The objective was a band gap of 1.005 eV, within 0.100 eV, from one of 13 crystals of three elements. Candidates were calculated one after another in CP2K with LDA. The crystal structures had been relaxed with r2SCAN beforehand.

For all candidates, the mean atomic mass was available beforehand, as listed below.

```
candidate         structure  mean atomic mass (u)
MnTlF3     cubic perovskite                 63.26
ScOF                 P2_1/c                 26.65
In4As3P                 R3m                 89.38
Na3V6N11               P4bm                 26.43
CdCo2O4                Pmmn                 42.04
V2Mn2O7                C2/m                 29.43
LaAgSb2              P4/nmm                122.58
GaAl3N4              P6_3mc                 25.84
Sc3InN4                P2/c                 38.21
Cr2AlB             P6_3/mmc                 35.45
Cd5Te2Se3               R3m                105.42
Al2GaN3                C222                 27.62
Zn5HgTe6                 Cm                107.76
```

The choice was guided by earlier results for crystals of three elements, among which a higher mean atomic mass mostly went with a smaller band gap. The initial candidate, CdCo2O4, yielded a band gap of 0.199 eV. To bring the value up, a lower mean atomic mass was needed. GaAl3N4, at 25.84 u, was calculated and returned 3.630 eV. A linear estimate from the last two results placed the target near a mean atomic mass of 38.23 u. The closest remaining candidate, Sc3InN4 at 38.21 u, returned 0.989 eV. The requirement was met, and no further crystals were examined.